This section determines the share of Se replaced by Te required for TlBiSe2 (R-3m) to reach an entropy at 298 K of 53.8 J/(K·mol of atoms) within 0.2 J/(K·mol of atoms). All runs were performed in VASP at the PBEsol level. Only the settings 0, 25, 50, 75 and 100 % can be used for the runs.

At 0 %, the first calculation yielded 50.9 J/(K·mol of atoms).
A value that was too low was obtained with the first run, which used an extreme setting. Settings on one side only are left to be tried. 25 % was run next and yielded 52.0 J/(K·mol of atoms).
A straight line through the last two runs reaches the target at about 66 %. The nearest available setting, 75 %, gave 53.8 J/(K·mol of atoms).
The target of 53.8 J/(K·mol of atoms) is thereby met within the tolerance, and the search was stopped.